# Searching among crystals that contain molybdenum for a wanted formation energy

This section searches 12 crystals that contain molybdenum for one with a formation energy of -0.528 eV/atom. A deviation of 0.040 eV/atom is allowed. Each candidate is calculated separately with LDA in SIESTA.

For each candidate, the mean nearest-neighbour distance is already known from earlier work. The table shows these values.

\begin{tabular}{lr}
\hline
candidate & mean nearest-neighbour distance (Å) \\
\hline
WMoS4 (P2/m) & 2.41 \\
Nb2V2MoC5 (R-3m) & 2.13 \\
Co2WMo (Cmmm) & 2.58 \\
Hf2MoSi6 (I4/mmm) & 2.62 \\
W2MoSiC2 (Amm2) & 2.23 \\
ReMo3Te2SeS5 (Pm) & 2.45 \\
Ta2WMoN4 (P3m1) & 2.16 \\
NbMo3Se4S4 (Pm) & 2.44 \\
Nb2MoCN2 (P-6m2) & 2.18 \\
TiMo (CsCl type) & 2.69 \\
W2MoSe3S3 (Cm) & 2.43 \\
W2Mo2Se7S (P3m1) & 2.51 \\
\hline
\end{tabular}

Earlier results for crystals that contain molybdenum show a trend. Those with a larger mean nearest-neighbour distance mostly have a higher formation energy. We use this to guide the choice.

The search begins with ReMo3Te2SeS5. Its formation energy is -0.701 eV/atom. The result falls short of the target. The next crystal needs a larger mean nearest-neighbour distance. Co2WMo fits this with 2.58 Å. Its result is -0.041 eV/atom. The last two results define a straight line. On this line, the target lies at a mean nearest-neighbour distance of about 2.48 Å. The next candidate is W2Mo2Se7S, with 2.51 Å. It gives -0.667 eV/atom. After three runs, no matching crystal was found. The search rule and the earlier results set the expected mean nearest-neighbour distance between 2.51 Å and 2.58 Å. However, no untried candidate has a mean nearest-neighbour distance in this interval. The nearest result belongs to W2Mo2Se7S, with a value of -0.667 eV/atom.